The biaxial strain in the (001) plane is varied until the Poisson's ratio of CaTe (rock salt) comes to 0.247, within 0.001. The runs use PBEsol in Quantum ESPRESSO. The available settings are -1, 0, +1 and +2 %, and no others can be run.

At 0 %, the first value is 0.240. The result is too low, but a single run does not show the direction. The next run, at −1 %, gives 0.247. This result is close enough to the target, so no further run is needed.